This entry records a search among 16 crystals of four elements for a minimum direct gap of 2.60 eV, within 0.10 eV. I run r2SCAN+rVV10 in VASP 6.6.1 for one candidate at a time.

The mean nearest-neighbour distance of each candidate is known from earlier calculations:

<table>
<tr><th>candidate</th><th>structure</th><th>mean nearest-neighbour distance (Å)</th></tr>
<tr><td>K2NaRhF6</td><td>Fm-3m</td><td>2.1845</td></tr>
<tr><td>Cd3Bi2S2Cl8</td><td>C2/m</td><td>2.6040</td></tr>
<tr><td>ZrSnSe3S</td><td>P3m1</td><td>2.6587</td></tr>
<tr><td>Li2VSbO6</td><td>R-3</td><td>1.8953</td></tr>
<tr><td>ZrTiGe2O8</td><td>I-4m2</td><td>1.8072</td></tr>
<tr><td>GeSnTeS</td><td>R3m</td><td>2.7670</td></tr>
<tr><td>Mg2SiSnO6</td><td>R3</td><td>1.8740</td></tr>
<tr><td>MgTiGe2O5</td><td>P3m1</td><td>1.9581</td></tr>
<tr><td>BaSrTi2O6</td><td>P4mm</td><td>2.0992</td></tr>
<tr><td>Na2Cu2TeSe</td><td>P4mm</td><td>2.7167</td></tr>
<tr><td>TaSn2BiO6</td><td>Pmm2</td><td>2.0574</td></tr>
<tr><td>GeBi3SbTe7</td><td>P3m1</td><td>3.0450</td></tr>
<tr><td>HfAlIrRu</td><td>F-43m</td><td>2.6989</td></tr>
<tr><td>Mg2ZnGe3O6</td><td>Pm</td><td>1.9108</td></tr>
<tr><td>ScGe2SbTe5</td><td>P3m1</td><td>2.9228</td></tr>
<tr><td>InBAsN</td><td>Amm2</td><td>1.7264</td></tr>
</table>

I rely on a trend seen in earlier results for crystals of four elements: those with a larger mean nearest-neighbour distance mostly have a smaller minimum direct gap.

I start with GeBi3SbTe7, which gives 0.66 eV. To bring the value up I go to a smaller mean nearest-neighbour distance: K2NaRhF6 at 2.1845 Å gives 2.62 eV. So this is the one, found after two runs.